# Tuning the formation energy of Cs2PdBiAs (Amm2) by share of Cs replaced by Rb

Calculations with PBE in VASP 6.6.1 were used to determine the share of Cs replaced by Rb for which Cs2PdBiAs (Amm2) reaches a formation energy of −0.457 eV/atom, within 0.001 eV/atom. The available runs are restricted to 0, 25, 50, 75 and 100 %, and intermediate settings were not computed.

A first calculation at 75 % yields −0.443 eV/atom. The value is above the target, but a single run gives no direction, so we tried 25 % next and obtained −0.448 eV/atom.

Since the value moved toward the target without reaching it, we went on to 0 %, which yields −0.457 eV/atom. This lies within the tolerance around the target of −0.457 eV/atom, so the search ends after three runs.